The aim is to find the thickness of a film with (001) faces at which AlN (rock salt) has a band gap of 3.38 eV, to within 0.01 eV. The runs use PBEsol in VASP. The settings available for the runs are 4, 6.1, 8.1 and 10.1 Å, and no others.

Run one is at 4 Å. It gives 3.04 eV. The value from the first run, made at the extreme setting, is too low. With only one direction left, we take 6.1 Å next. The result is 3.27 eV. The last step went the right way but not far enough, so we go further, to 8.1 Å. It gives 3.38 eV. The value lies within the tolerance of the target, so no further runs are needed.